Which of 12 films with (11-20) faces has an electron affinity of 4.94 eV within 0.07 eV? Candidates are calculated one at a time with vdW-DF-cx in SIESTA. The geometries used here come from an earlier relaxation with PBEsol.

For each candidate, band gap is already available from earlier calculations:

```
candidate	crystal structure	film	band gap (eV)
InAgO2(11-20)	R-3m	6.6 Å	0.6
SnC(11-20)	wurtzite	3.5 Å, H-capped	3.9
GaInSbAs(11-20)	P3m1	6.5 Å	0.7
AlInO3(11-20)	R3c	5.2 Å	1.7
AlGa4P5(11-20)	R3m	5.8 Å	0.4
MgZn2CdS4(11-20)	R3m	9.8 Å	2.5
Li2NbBiO6(11-20)	R-3	7.8 Å	0.9
AlAuTe2(11-20)	R3m	4.5 Å	2.0
GaBSbN(11-20)	P3m1	3.4 Å	1.5
Al2AsP(11-20)	R3m	11.8 Å	1.1
LiNbO3(11-20)	R3c	7.7 Å	2.8
In5SbP4(11-20)	R3m	8.5 Å	1.2
```

Guide for films with (11-20) faces: a larger band gap mostly means a smaller electron affinity, according to earlier results.

Starting with GaInSbAs(11-20), the calculated electron affinity is 4.25 eV. The result is below the target, so the next candidate has a smaller band gap: AlGa4P5(11-20), at 0.4 eV. It gives 4.98 eV. This is the crystal sought, and the search ends.